Of 13 crystals that contain oxygen, one is sought whose minimum direct gap is 2.4 eV, within 0.1 eV. Runs use PBEsol+U in SIESTA, one candidate after another. The structures had been relaxed beforehand with LDA. The mean atomic mass of each candidate is already known and is listed below.

| candidate | structure | mean atomic mass (u) |
|---|---|---|
| Sr2HfTiO6 | I4/m | 50 |
| BaTiO3 | cubic perovskite | 47 |
| Li2TaNbO6 | R3 | 38 |
| SrTiSeO2 | Pmm2 | 49 |
| InPb2SbO6 | P4/mmm | 75 |
| NbInPb2O6 | P4/mmm | 72 |
| Zr2HfTiO8 | Pmm2 | 45 |
| TiO2 | C2/m | 27 |
| TaVO5 | Pm | 45 |
| TaNbO5 | Pm | 51 |
| Li2TaVO6 | R3 | 34 |
| Li2TaSbO6 | R3 | 41 |
| TaSbO5 | Pm | 55 |

Earlier results suggest a rule for crystals that contain oxygen. Those with a higher mean atomic mass mostly show a smaller minimum direct gap, and the next candidate is picked accordingly. The search starts with InPb2SbO6, whose minimum direct gap comes out at 1.5 eV. Too low. The next candidate should have a lower mean atomic mass, so TaNbO5 (51 u) is tried. It gives 2.4 eV. That result meets the target of 2.4 eV, and the search stops after two runs.